The aim of this part is to find the biaxial strain in the (0001) plane at which the volume per atom of InCu3O2 (R-3m) reaches 15.42 Å³, to within 0.02 Å³, using PBEsol calculations in VASP. Only the settings -1.6, -0.8, 0, +0.8 and +1.6 % were available for the runs.

I started with a run at +1.6 %, which gives 15.62 Å³.
It is known that stretching a crystal usually gives it more volume. As the current value was too high, this pointed towards +0.8 %, and that run returned 15.53 Å³.
A linear estimate from the last two runs puts the target near -0.18 %, so I chose the nearest available setting, 0 %, where the result is 15.43 Å³.
As this falls within the allowed deviation from 15.42 Å³, the search stopped here, having taken three runs in total.